Finding the biaxial strain in its plane that gives CuTe2Cl (single layer) a target ionisation energy

For CuTe2Cl (single layer), the goal is an ionisation energy of 5.058 eV within 0.010 eV, and PBEsol calculations in VASP 6.6.1 are used to find the biaxial strain in its plane that achieves it. Because the runs could be performed only at 0, +1.2, +2.4 and +3.6 %, the search for the wanted value is restricted to these settings.

The search opens with a run at +3.6 %, which gives 5.274 eV. With the first run at a limit of the range and its value too high, the search could move in one direction only. It turned next to +1.2 %, and the result was 5.130 eV. Drawing a straight line through the last two results places the target near 0.0 %. The run at 0 %, the nearest possible setting, gives 5.060 eV. The result falls within the tolerance, which ends the search after three runs.